The aim of this series of runs is to find the strain along [100] under uniaxial stress at which the volume per atom of ScNb3 (P2/m) reaches 18.347 Å³, within 0.007 Å³. Each run is a PBEsol calculation in Quantum ESPRESSO. Because runs are possible only at -3, -2, -1 and 0 %, any setting outside this list lies beyond what the data set can address.

At -1 %, the starting point, the calculation yields 18.304 Å³. The result up to here was too low. Given that stretching a crystal usually gives it more volume, the appropriate next setting was 0 %, and it gave 18.349 Å³. With this the search was complete, since the result is within the tolerance. If the runs are interpolated, exactly 18.347 Å³ is expected at about -0.04 %.